### The maximum zone-centre phonon frequency without LO shift of crystals of space group P3m1: selecting a candidate with a desired value

The search covers 10 crystals of space group P3m1, of which one with a maximum zone-centre phonon frequency without LO shift of 436.1 cm⁻¹, to within 10.0 cm⁻¹, is required. Each candidate is calculated individually with r2SCAN+D3(BJ)-ATM in the unnamed code. Earlier calculations provide the bulk modulus for every candidate, as given in the following table.

\begin{tabular}{lr}
\hline
candidate & bulk modulus (GPa) \\
\hline
Ga3InTeSe3 & 26.8 \\
AlGa2As2P & 80.3 \\
GeSeS & 37.4 \\
ScInN2 & 144.5 \\
Al2SbAs & 65.5 \\
InBPN & 140.3 \\
Al2InSbP2 & 70.5 \\
Al3AsP2 & 87.5 \\
Ga3InTe2Se2 & 25.5 \\
Al3Sb2As & 62.3 \\
\hline
\end{tabular}

Among crystals of space group P3m1, a higher bulk modulus has in earlier results mostly gone together with a higher maximum zone-centre phonon frequency without LO shift. The search draws on this tendency.

1. The search begins with InBPN, whose maximum zone-centre phonon frequency without LO shift is calculated to be 921.8 cm⁻¹.
2. This result is too high, so a crystal with a lower bulk modulus is taken next: Ga3InTe2Se2, with a bulk modulus of 25.5 GPa. It gives 289.2 cm⁻¹.
3. On a linear estimate, the target should be met at a bulk modulus near 52.2 GPa. Al3Sb2As, with a bulk modulus of 62.3 GPa, is the nearest of the remaining crystals and gives 367.3 cm⁻¹.
4. Drawing a straight line through the two most recent results, the target corresponds to a bulk modulus of approximately 94.7 GPa. The closest remaining candidate is Al3AsP2, at 87.5 GPa, which gives 448.6 cm⁻¹.
5. A straight line through the last two results places the target at a bulk modulus of about 83.6 GPa. Of the remaining candidates, AlGa2As2P comes closest, with 80.3 GPa, and gives 436.8 cm⁻¹.

The result matches the target of 436.1 cm⁻¹, so this crystal is the one sought.